A search was made for the biaxial strain in the (001) plane that brought the band gap of BiCl3 (ReO3 type) to 1.275 eV, within 0.006 eV, using calculations with PBE in VASP. Only the settings -2, -1, 0, +1 and +2 % were accessible to the calculations.

The search began at −1 %, where the result was 1.137 eV. Being too low, the result called for a second run, since one run alone did not indicate the direction. At +1 %, the value was 1.274 eV. This met the target of 1.275 eV within the tolerance, and no further runs were made.